To find a crystal among 15 crystals that contain niobium with a density of states near the Fermi level of 0.67 states/eV per atom (within 0.03 states/eV per atom), candidates were calculated one after another at the r2SCAN+D3(BJ) level using VASP.

The following table collects the volumes per atom of the candidates, which are known from earlier calculations.

| candidate | structure | volume per atom (Å³) |
|---|---|---|
| NbNCl | Pmn2_1 | 18.6 |
| NbWTe2Se2 | P3m1 | 23.8 |
| NbSnS4 | P-6m2 | 20.9 |
| NbGaTe2Se2 | P-6m2 | 24.0 |
| NbMoTeSe3 | P3m1 | 22.5 |
| ScNbTe2Se2 | P-6m2 | 25.9 |
| HfNbS4 | P-3m1 | 20.7 |
| NbWTe2Se2 | P-6m2 | 23.6 |
| NbAlAs2Cl2 | P2/m | 20.7 |
| NbTlTe2Se2 | P-6m2 | 25.7 |
| NbInTe2Se2 | P-6m2 | 25.6 |
| TiNbS4 | P-6m2 | 19.3 |
| NbMoSe4 | Cm | 21.0 |
| Nb2WS6 | P-6m2 | 19.3 |
| NbAlTe2Se2 | P-6m2 | 24.0 |

For crystals that contain niobium, earlier results indicate that the density of states near the Fermi level is mostly higher where the volume per atom is larger. We use this to guide the choice.

Calculated first, ScNbTe2Se2 has a density of states near the Fermi level of 0.97 states/eV per atom.

With the result above the target, we turned to NbWTe2Se2 (P-6m2), whose volume per atom of 23.6 Å³ is smaller, and found 0.69 states/eV per atom.

With this result, the search has found the crystal it was looking for, after two runs.